### Finding the pressure that gives LuYSi2O7 (C2) a wanted mean nearest-neighbour distance

The question here concerns LuYSi2O7 (C2): what pressure brings its mean nearest-neighbour distance to 1.737 Å, give or take 0.001 Å? Calculations with PET-OMat-S, carried out in UPET, provide the answer. A run is possible at each of 0, 1.5, 3, 4.5 and 6 GPa, and these are the only settings we can use.

We begin at 0 GPa, where the calculation yields 1.750 Å. The result up to this point is too high. It is known that pressure usually brings the atoms closer together, so the setting has to be shifted accordingly, and with 3 GPa the calculation gives 1.741 Å.

If the last two results are joined by a straight line, the target falls at about 4.3 GPa. The closest setting on offer is 4.5 GPa, which gives 1.737 Å. That is within the tolerance around the target of 1.737 Å, which brings the search to an end.